Among 9 crystals with the hcp structure, which one has a maximum zone-centre phonon frequency without LO shift of 97 cm⁻¹ to within 6 cm⁻¹? We calculate the maximum zone-centre phonon frequency without LO shift with r2SCAN in GPAW, taking one candidate at a time. The following table gives the volume per atom for each candidate. All values come from earlier calculations.

```
candidate  volume per atom (Å³)
Ta                         18.6
Os                         13.9
Zr                         23.5
Pd                         15.1
Sn                         26.9
Al                         16.0
Rh                         14.0
Tl                         30.0
Y                          33.5
```

Among crystals with the hcp structure, a larger volume per atom mostly goes with a lower maximum zone-centre phonon frequency without LO shift, as earlier results show. This tells us which candidates to try first.

The search opens with Zr, which gives 144 cm⁻¹.

We are above the target, so a crystal with a larger volume per atom comes next. For Sn, with 26.9 Å³, the value is 97 cm⁻¹.

With this value inside the tolerance, the search is complete after two runs, and this crystal is the one sought.